Among 11 crystals that contain aluminium, the aim is a transverse speed of sound of 6.543 km/s within 0.100 km/s. Candidates are calculated one after another with PBEsol in VASP 6.6.1. Known values of mean atomic mass for all candidates:

```
candidate  structure  mean atomic mass (u)
Al3BAs4          R3m                 48.93
ZnAl2Se4         I-4                 62.18
Al4Pt         I4/mmm                 60.60
Sc3AlN4         C2/m                 27.23
TiAlAg          I4mm                 60.91
Al2GaBN4       I-42m                 23.82
MnAl2       fluorite                 36.30
AlGa2InP4      I-42m                 50.64
ScAl3C3     P6_3/mmc                 23.13
Al4P3N         Pm-3m                 26.86
YScAl2N4       P-42m                 30.48
```

In earlier results for crystals that contain aluminium, those with a higher mean atomic mass were mostly the ones with a lower transverse speed of sound. This is used to pick the next candidate.

First comes YScAl2N4, whose transverse speed of sound comes out as 3.470 km/s. Too low. Moving to a lower mean atomic mass, the next choice is Al2GaBN4 (23.82 u), which yields 5.902 km/s. This is too low, so a crystal with a lower mean atomic mass comes next: ScAl3C3, whose mean atomic mass is 23.13 u. It gives 6.513 km/s. With this crystal found, the search is complete after three runs.